## Which of the crystals that contain indium has the wanted shear modulus?

Which of 13 crystals that contain indium has a shear modulus of 19 GPa, within 3 GPa? We calculate the shear modulus with PET-OMAD-S in UPET 0.3.1, one candidate at a time.

We already know the volume per atom of each candidate from previous calculations. The values are as follows.

```
candidate       structure  volume per atom (Å³)
AlGaInAs3            Fdd2                  24.5
Al3Ga5InSb3As6       P31m                  25.2
YScIn2N4             P2/m                  12.6
ScTaInC            P6_3mc                  16.2
Al4GaIn2N7           Imm2                  11.9
ScIn3N4             Pm-3m                  12.3
AlGaIn4P6              P1                  23.6
AlGa4InN6            P3m1                  11.9
ZnIn4As4S             R3m                  26.7
InCuTe2             P-4m2                  29.8
In5Sb2As3           I-4m2                  30.7
Lu3InPt3Sn2          Amm2                  20.4
Na2In2Se3S             Cm                  23.0
```

The choice follows a trend seen in earlier results for crystals that contain indium. Those with a larger volume per atom mostly have a lower shear modulus.

First we calculate Lu3InPt3Sn2, which gives a shear modulus of 44 GPa.

Too high. A larger volume per atom should help, so we try Al3Ga5InSb3As6 (25.2 Å³) and get 31 GPa.

We fit a straight line to the last two results and read off a volume per atom of about 29.6 Å³. Next is InCuTe2, whose volume per atom of 29.8 Å³ is closest. It gives 17 GPa.

That value matches the target, 19 GPa, and the search ends after three runs.